A target density among crystals that contain carbon

Goal: among 13 crystals that contain carbon, one with a density of 11.4 g/cm³, within 0.3 g/cm³. The density is calculated per candidate with PBEsol in Quantum ESPRESSO.

The mean atomic mass needs no new calculation. Its values for all candidates are:

| candidate | structure | mean atomic mass (u) |
|---|---|---|
| ZrHf2CN2 | P3m1 | 81.37 |
| Hf4TaC5 | R-3m | 95.50 |
| TiWCN | Cm | 64.43 |
| HfTa2NbC4 | I4/mmm | 85.17 |
| GeSn14C | F-43m | 109.16 |
| HfMoC2 | P-4m2 | 74.62 |
| ZrTa4C5 | R-3m | 87.51 |
| Hf5As4C | R-3m | 120.41 |
| HfTiMoC | P6_3mc | 83.58 |
| HfTi3Al2C2 | P3m1 | 50.01 |
| TaAlC2 | R-3m | 57.99 |
| HfTaC | R3m | 123.82 |
| Ge7C | P3m1 | 65.05 |

Earlier results for crystals that contain carbon show that those with a higher mean atomic mass mostly have a higher density. This guides the choice of the next candidate. Starting with HfTa2NbC4, we get 12.6 g/cm³. The result exceeds the target. We pick a crystal with a lower mean atomic mass, HfMoC2 at 74.62 u, and obtain 8.9 g/cm³. A straight line through the last two results puts the target at a mean atomic mass of about 81.75 u. Of those left, ZrHf2CN2 comes nearest (81.37 u), and it gives 11.4 g/cm³. The result matches the target of 11.4 g/cm³, so this is the crystal sought. The search ends after three runs.